## MnTe (NiAs type): which pressure gave the Fermi velocity we were after

The question was at which pressure the Fermi velocity of MnTe (NiAs type) would reach 3.211 ×10⁵ m/s, within 0.040 ×10⁵ m/s, and we answered it with PBEsol calculations in ABINIT 10.8.3. Only the settings 0, 2, 4 and 6 GPa are admissible for the calculations.

The first run, at 6 GPa, gave 2.607 ×10⁵ m/s. That first run, at the outermost setting, gave a value that was too low. Nothing lay past it, so we went the other way to 2 GPa, and the result was 3.208 ×10⁵ m/s. This result was close enough to the target of 3.211 ×10⁵ m/s, and the search ended after two runs.